Among 11 crystals that contain cobalt, we look for one with a density of 7.9 g/cm³, to within 0.1 g/cm³. Each candidate is calculated in turn with PET-OMat-S, using UPET 0.3.1. Each candidate's mean atomic mass is known in advance. Here they are.

```json
[
  {"candidate": "MnCoNi2 (P3m1)", "mean atomic mass (u)": 58},
  {"candidate": "Co5Ni4Pt (P3m1)", "mean atomic mass (u)": 72},
  {"candidate": "LaZnCo4 (P-6m2)", "mean atomic mass (u)": 73},
  {"candidate": "TiNb2Co4Ag (R-3m)", "mean atomic mass (u)": 72},
  {"candidate": "FeCo2PdB4 (Pm)", "mean atomic mass (u)": 40},
  {"candidate": "Al2CoNi (P2/m)", "mean atomic mass (u)": 43},
  {"candidate": "Co2PtGe6 (Immm)", "mean atomic mass (u)": 83},
  {"candidate": "Co2WMo (Cmmm)", "mean atomic mass (u)": 99},
  {"candidate": "AlCo2Ni (Pmmm)", "mean atomic mass (u)": 51},
  {"candidate": "In8Co2AgAu (P422)", "mean atomic mass (u)": 112},
  {"candidate": "FeCoNi9Pt (P3m1)", "mean atomic mass (u)": 70}
]
```

Among crystals that contain cobalt, a higher mean atomic mass has mostly gone with a higher density in earlier results. We use this to decide which candidate to try. For LaZnCo4, the first candidate, the density is 8.1 g/cm³. That is too high, so we turn to a crystal with a lower mean atomic mass: FeCoNi9Pt, whose mean atomic mass is 70 u. It gives 10.2 g/cm³. With FeCoNi9Pt, the value went the wrong way despite the rule of thumb. Evidently the mean atomic mass is not the only factor, and the search goes on. Since the value is too high, we pick a candidate with a lower mean atomic mass. That is FeCo2PdB4, at 40 u, which yields 7.9 g/cm³. This crystal satisfies the requirement, and we can stop after three runs.